For Al3InN4 (Pm-3m), we look for the pressure at which the band gap comes to 2.006 eV, allowing 0.008 eV either way. We use LDA in FLEUR MaX-R8.1 for each calculation. For this question, the runs are limited to 0, 3, 6 and 9 GPa. Other settings cannot be computed here.

The calculation at 0 GPa comes first and gives 1.948 eV.

Here is what we know so far: the first run used the end of the range, and its value is too low. The remaining settings all lie on one side of it. Trying 3 GPa next, we get 2.002 eV. Good, that lies within the tolerance of the target value. The search ends here.